We searched among 12 crystals of space group P-3m1 for one with a band gap of 7.3 eV, within 0.2 eV, calculating the band gap with PBE0 in the unnamed plane-wave code for one candidate at a time. Structural relaxation had been carried out separately with PBEsol before the properties were computed. The known values of the mean atomic mass for the candidates are collected in the following table.

```
candidate,mean atomic mass (u)
Mg2SnO4,33.0
Sr2MnPbO6,53.3
Sr2MnSiO6,35.4
Hf2TiO6,55.6
Y2O3,45.2
Sr2MnSnO6,44.5
Mg2SiO4,20.1
Sb2O3,58.3
Mg2GeO4,26.5
Mg2TiO4,22.9
ScInN2,46.9
La2O3,65.2
```

Earlier results for crystals of space group P-3m1 link a higher mean atomic mass to a smaller band gap in most cases, and this tendency served as a guide in choosing among them.

For the first candidate, ScInN2, we obtain a band gap of 2.5 eV.

As the value lies below the target, the search continued with Mg2SiO4, which has a lower mean atomic mass of 20.1 u and gives 7.3 eV.

This crystal is therefore the one sought, and the search ended after two runs.